Here we have 12 crystals of space group P-6m2. We want one whose maximum zone-centre phonon frequency without LO shift is 510.4 cm⁻¹, give or take 20.0 cm⁻¹. The runs use MACE-MPA-0 in MACE, one candidate at a time.

Earlier calculations give the volume per atom of each candidate. The table below lists them.

```json
[
  {"candidate": "La4P2Te3", "volume per atom (Å³)": 35.311},
  {"candidate": "Pt7Si4", "volume per atom (Å³)": 15.993},
  {"candidate": "AlCo2Ag", "volume per atom (Å³)": 13.375},
  {"candidate": "RuMoCN", "volume per atom (Å³)": 10.004},
  {"candidate": "Sc5Al3N8", "volume per atom (Å³)": 12.201},
  {"candidate": "La2FeP2Se", "volume per atom (Å³)": 31.270},
  {"candidate": "InNi4Ag", "volume per atom (Å³)": 13.756},
  {"candidate": "La4P2S3", "volume per atom (Å³)": 28.929},
  {"candidate": "Nb2W3C2N3", "volume per atom (Å³)": 10.441},
  {"candidate": "CsLuMn2O6", "volume per atom (Å³)": 12.759},
  {"candidate": "ScTaCO", "volume per atom (Å³)": 11.296},
  {"candidate": "Sc2MoN2O2", "volume per atom (Å³)": 12.613}
]
```

Among crystals of space group P-6m2, a larger volume per atom mostly goes with a lower maximum zone-centre phonon frequency without LO shift. Earlier results show this. It guides our choice.

Our first choice is InNi4Ag. The calculated maximum zone-centre phonon frequency without LO shift is 230.0 cm⁻¹.

The value is below the target. Next comes Nb2W3C2N3, whose volume per atom is smaller at 10.441 Å³. The result is 469.1 cm⁻¹.

This is too low. So we pick a crystal with a smaller volume per atom: RuMoCN, with 10.004 Å³. It gives 519.1 cm⁻¹.

This is the crystal we want. It took three runs to find it.